Searching crystals that contain silver for a chosen effective hole mass

We have 9 crystals that contain silver. We want one with an effective hole mass of 0.60 mₑ, give or take 0.02 mₑ. Each candidate is calculated separately with r2SCAN in the unnamed plane-wave code.

For each candidate, the band gap has been calculated before. These values are collected below.

```
candidate,band gap (eV)
Ag2GeTeS2 (Imm2),0.404
Ag2BiO3 (Pnn2),0.973
CuAg2C3S3N3 (Cm),2.378
AgBiO2 (P4mm),0.497
LaAg2BiSe2O2 (P4mm),0.735
LiAl3Ag2Te6 (P31m),0.496
Ag3IBr2 (P-3m1),1.222
LiInAg6O4 (R-3m),0.765
AlAgHg2Se4 (I-42m),0.428
```

For crystals that contain silver, a larger band gap mostly goes with a larger effective hole mass. Earlier results show this. It helps us pick the next candidate.

First we calculate Ag2GeTeS2. The result is 0.19 mₑ.

This falls short of the target. Next we look for a larger band gap. We take Ag2BiO3, whose band gap is 0.973 eV. It yields 1.21 mₑ.

By a straight line through the last two points, the target lies near 0.633 eV in band gap. LaAg2BiSe2O2 (0.735 eV) is nearest and gives 0.69 mₑ.

The target is lower than this. We move to a crystal with a smaller band gap. That is AgBiO2, at 0.497 eV. The result is 0.61 mₑ.

This crystal fits. The search is over.